## Candidates among crystals that contain thallium with a prescribed density

Calculations with r2SCAN in VASP 6.6.1, performed for one candidate at a time, were used to find which of 13 crystals that contain thallium has a density of 5.40 g/cm³, within 0.20 g/cm³. Each candidate's mean atomic mass, known in advance, appears in the table below.

```
candidate    structure  mean atomic mass (u)
AlTlCl4         I4/mcm                    62
LaTlS2            R-3m                   102
Li2MgTl        Heusler                    61
Na3Ga2Tl3N6        P-6                    65
InTl7Te4          P3m1                   171
Ga3InTl4Se8      P-42m                   111
InTlP2             R3m                    95
Rb2LuTlCl6      P4/mmm                    76
ScTlSe2           R-3m                   102
Tl2SnBiAsS6         P3                    91
Tl4SeS3           Fmm2                   124
Tl3Au            Pm-3n                   203
NaTlSe2           R-3m                    96
```

Earlier results for crystals that contain thallium show that those with a higher mean atomic mass mostly have a higher density, and this trend guided the choice of candidates.

Starting with Ga3InTl4Se8, we obtain a density of 6.75 g/cm³. Being too high, the value calls for a lower mean atomic mass. For Tl2SnBiAsS6, with 91 u, the result is 5.58 g/cm³. The search among crystals stopped here, with the sought crystal identified after two runs.